Which of the crystals that contain mercury has the desired density?

Here, 15 crystals that contain mercury are candidates for a density of 19.114 g/cm³, with a tolerance of 0.200 g/cm³. Their densities are calculated singly with optB88-vdW, run in SIESTA, until one fits.

As a guide, the following table gives the mean atomic mass of each crystal, already known.

| candidate | structure | mean atomic mass (u) |
|---|---|---|
| Li2HgSnSe3S | Cm | 75 |
| Mg3HgTe4 | P-43m | 98 |
| TlHgBr3 | cubic perovskite | 129 |
| Hg6Se5S | R3 | 136 |
| HgTe | P3_121 | 164 |
| HgPt3 | Cu3Au type | 196 |
| HgTe | NiAs type | 164 |
| Cd7HgTe2S6 | P3m1 | 90 |
| Cu2HgSiO4 | Pmn2_1 | 52 |
| In2Ag2HgS5 | P3m1 | 81 |
| Hg2TeSe | R3m | 152 |
| ZrHgCO | P3m1 | 80 |
| Mg3HgSeS3 | P3m1 | 56 |
| CaHgBiF | P4/nmm | 117 |
| Cs2InHgBr6 | P4/mmm | 106 |

For crystals that contain mercury, earlier work suggests a general tendency: where the mean atomic mass is higher, the density is mostly higher as well. The search makes use of this.

Calculated first, Mg3HgTe4 has a density of 4.654 g/cm³. With the value below the target, HgPt3 is chosen for its higher mean atomic mass of 196 u. Its result is 19.224 g/cm³. This crystal is therefore the one sought, and the search ends here.